Si7Ge (Cm), lattice parameter a. Want 14.42 Å, within 0.02 Å. Will scan share of Si replaced by Al. r2SCAN calculations in VASP. Settings are limited to 0, 3.57, 7.14 and 14.29 %. Other values cannot be run.

Started at 14.29 %. Result: 14.70 Å.

The first run used the setting at one end of the range. Its value was too high. Only settings on one side are left, so 7.14 % is next. It gives 14.52 Å.

A line through the last two points hits the target near 3.2 %. Closest option is 3.57 %. Got 14.43 Å.

This is within the tolerance of the target. The search ends.